**Selecting a crystal by minimum direct gap from crystals of four elements**

Which of 11 crystals of four elements has a minimum direct gap of 3.6 eV, within 0.1 eV? We calculate the minimum direct gap for one candidate at a time with LDA in the unnamed code.

Earlier calculations provide the following values of the formation energy for the candidates.

```
candidate           formation energy (eV/atom)
Cs2Nb2I3Br3 (Amm2)                     -1.3035
BaCaHf2O6 (I4mm)                       -3.6349
Zn6TeSe3S2 (P3m1)                      -0.6589
Sr2TaBiO6 (I4/m)                       -2.8381
YSc2Ga2N5 (Imm2)                       -1.3234
CaTi2PbO6 (P4/mmm)                     -3.0439
Rb2TaNbO6 (P4/mmm)                     -2.8804
AlInCdO4 (R3m)                         -2.1768
ZrSiGe2O8 (Cmm2)                       -2.6030
InBiSO2 (I4mm)                         -1.1674
Cs2TiI5Br (I4mm)                       -1.5634
```

The choice follows a trend in earlier results for crystals of four elements: where the formation energy is higher, the minimum direct gap is mostly smaller.

We start with YSc2Ga2N5, which gives 0.9 eV.

Too low, so we turn to BaCaHf2O6, whose formation energy of -3.6349 eV/atom is lower. It gives 3.6 eV.

With this result, the crystal matches the target, and the search finishes.